## A search for a given defect formation energy among magnesium vacancies

In this exercise, the defect formation energy of 10 magnesium vacancies is calculated one at a time with PBEsol in VASP until one comes within 0.300 eV of 8.860 eV. For each candidate, the outward shift of the neighbours was obtained in earlier calculations. The values are collected here.

| candidate | crystal structure | defect | mean outward shift of neighbours (Å) |
|---|---|---|---|
| MgAuSb | I-4m2 | Mg vacancy, −2% biaxial strain in the (001) plane, cell of 23 atoms | 0.0 |
| Mg3ZnSe4 | R-3m | Mg vacancy (site 1 of 2), cell of 31 atoms | 0.0 |
| Mg2SiGeO6 | R3 | Mg vacancy (site 2 of 2), cell of 39 atoms | 0.1 |
| Mg4TeSe3 | Cm | Mg vacancy (site 1 of 4), cell of 31 atoms | −0.2 |
| MgGeN2 | P3m1 | Mg vacancy, cell of 35 atoms | 0.0 |
| MgGaInO4 | R3m | Mg vacancy, cell of 27 atoms | 0.1 |
| Mg2HgTe2Se | I-4m2 | Mg vacancy, +2.4% biaxial strain in the (001) plane, cell of 29 atoms | −0.2 |
| MgMn3Te4 | P-4m2 | Mg vacancy, cell of 31 atoms | −0.2 |
| MgSnSb2 | R3m | Mg vacancy, cell of 27 atoms | −0.6 |
| Mg8SeS7 | P3m1 | Mg vacancy (site 8 of 8), cell of 47 atoms | 0.1 |

Among magnesium vacancies, earlier results show that a larger outward shift of the neighbours mostly goes with a higher defect formation energy. We use this to choose the next candidate.

Starting with the Mg vacancy in MgMn3Te4, the result is 3.133 eV. Too low. A larger outward shift of the neighbours is needed, so the Mg vacancy in Mg2SiGeO6 (0.1 Å) is next, giving 8.745 eV. Since the result lies within the tolerance, the search is over and this crystal is the one sought.